**Which of the films with (010) faces reaches the target ionisation energy**

Using PBE in GPAW, we calculate the ionisation energy of 12 films with (010) faces one by one until one reaches 4.870 eV within 0.050 eV.

Previous calculations supply the mean nearest-neighbour distance for each candidate, listed here.

\begin{tabular}{lrrr}
\hline
candidate & crystal structure & film & mean nearest-neighbour distance (Å) \\
\hline
AlGa4As5(010) & Cm & 6.1 Å & 2.4823 \\
ZrGeO4(010) & P2\_1/m & 7.4 Å & 1.8598 \\
MgMnS2(010) & Cm & 7.3 Å & 2.4049 \\
Zn4TeSeS2(010) & Cm & 8.1 Å & 2.3649 \\
Ga2Te3(010) & Cc & 19.3 Å & 2.6203 \\
ZrO2(010) & P2\_1/c & 5.2 Å & 1.9736 \\
Ta2O5(010) & Cmmm & 13.1 Å & 1.9445 \\
ZnSnAsP(010) & Cc & 12.3 Å & 2.4466 \\
ZnSiN2(010) & Pna2\_1 & 15.8 Å & 1.8084 \\
Al2AsP(010) & Cm & 9.9 Å & 2.3875 \\
NaAlO2(010) & Pna2\_1 & 3.5 Å & 1.8432 \\
Li4SiGeS6(010) & Cm & 11.8 Å & 2.2447 \\
\hline
\end{tabular}

Earlier results for films with (010) faces show that those with a larger mean nearest-neighbour distance mostly have a lower ionisation energy. This guides the choice of candidates.

For AlGa4As5(010), the first candidate, we obtain an ionisation energy of 5.098 eV. The result exceeds the target. We therefore pick Ga2Te3(010), whose mean nearest-neighbour distance is larger at 2.6203 Å, and obtain 4.895 eV. With this result the search finds its crystal and stops after two runs.